WMoSe2S2 (P-6m2): which strain along [1-100] under uniaxial stress gave the volume per atom we were after

We used the unnamed code with PBE+D3(BJ) to work out which strain along [1-100] under uniaxial stress gave WMoSe2S2 (P-6m2) a volume per atom of 18.446 Å³, allowing 0.010 Å³ either way. Only the settings -0.75, 0, +0.75 and +1.5 % are admissible for the calculations.

We opened with a run at 0 %. It returned 18.538 Å³. At this point the value was too high. We knew that stretching a crystal usually gives it more volume, so we moved to -0.75 %, which gave 18.448 Å³. This result was close enough to the target of 18.446 Å³, and the search ended after two runs.